This section follows a search for the biaxial strain in the (100) plane that gives Si7Sn (Pm) a maximum zone-centre phonon frequency without LO shift of 486 cm⁻¹, within 1 cm⁻¹, the maximum zone-centre phonon frequency without LO shift being calculated with PET-OMat-S in UPET. The search is confined to the settings -0.75, 0, +0.75 and +1.5 %, since these are the only ones at which a run can be made.

We begin at 0 %, where the calculation gives 488 cm⁻¹. The value so far lies above the target, but one run alone does not reveal the direction in which to move, so a second is made at -0.75 %, giving 493 cm⁻¹. Going the other way, since the last step led away from the target, we try +1.5 % and obtain 478 cm⁻¹. With the target bracketed by the runs at 0 % and +1.5 %, the next setting is +0.75 %, lying between them. It yields 483 cm⁻¹. With 0 % and +0.75 % adjacent among the available settings and their results lying on opposite sides of 486 cm⁻¹, no setting remains that could satisfy the tolerance. The nearest result, 488 cm⁻¹, comes from 0 %. A linear estimate between the two suggests that the target would be met at about +0.30 %.